## Poisson's ratio of ZnSe (zinc blende) as a function of share of Zn replaced by Cd

Task: find the share of Zn replaced by Cd that brings the Poisson's ratio of ZnSe (zinc blende) to 0.317 (tolerance 0.003). Method: PET-OMAD-S, program: UPET. Admissible settings: 0, 25, 50, 75 and 100 %. No intermediate values can be computed.

Starting at 100 % gives 0.369. The first run lies at a limit of the range, and its result is too high. Only one direction is left. The run at 50 % gives 0.331. From the last two runs, a straight line puts the target near 32 %. Taking the closest setting, 25 %, gives 0.316. The tolerance is met, so no further run is needed.

The following table gives all runs in chronological order.

| share replaced (%) | Poisson's ratio |
|---|---|
| 100 | 0.369 |
| 50 | 0.331 |
| 25 | 0.316 |